The share of Rb replaced by Cs at which Rb3BrO (Pm-3m) reaches the wanted density

The aim was a density of 3.39 g/cm³ for Rb3BrO (Pm-3m), within 0.03 g/cm³, by adjusting the share of Rb replaced by Cs. All runs were MACE-MPA-0 calculations in MACE 0.3.16. The calculations can only be run at 0, 16.7, 50, 83.3 and 100 %.

To begin with I did a run at 16.7 % and got 3.54 g/cm³. Since the result is above the target and one run says nothing about the direction, I ran a second calculation at 50 %, which came to 3.79 g/cm³.

That was the wrong direction. Going to the other side, at 0 %, gave 3.41 g/cm³. That falls within the tolerance, so no further runs were needed.